# Searching crystals of space group Imm2 for a chosen estimated Vickers hardness

Task: pick out, from 11 crystals of space group Imm2, one with an estimated Vickers hardness of 3.7 GPa (within 0.3 GPa). The estimated Vickers hardness comes from PET-MAD-S 1.6 runs in UPET 0.3.1, one crystal per run.

Below is the bulk modulus for each candidate. These values come from earlier calculations.

| candidate | bulk modulus (GPa) |
|---|---|
| AlGa4P5 | 78.72 |
| Ga2BP3 | 99.73 |
| Ga2In3As5 | 57.42 |
| Ga2In3P5 | 68.92 |
| In5As4P | 57.08 |
| Al2GaSb2P | 57.33 |
| Al5Sb4P | 54.95 |
| In5Sb3P2 | 49.96 |
| Al5As4P | 69.92 |
| Al2Ga3Sb3P2 | 59.08 |
| Ga2In3N5 | 155.00 |

For crystals of space group Imm2, earlier results link bulk modulus and estimated Vickers hardness. Where the bulk modulus is higher, the estimated Vickers hardness is mostly higher too. That steers the search.

The first candidate is Al2GaSb2P. Its estimated Vickers hardness comes out at 5.0 GPa.

The result is above the target. We move to In5Sb3P2, with a lower bulk modulus of 49.96 GPa. Its result is 3.6 GPa.

That is the crystal we wanted. It took two runs.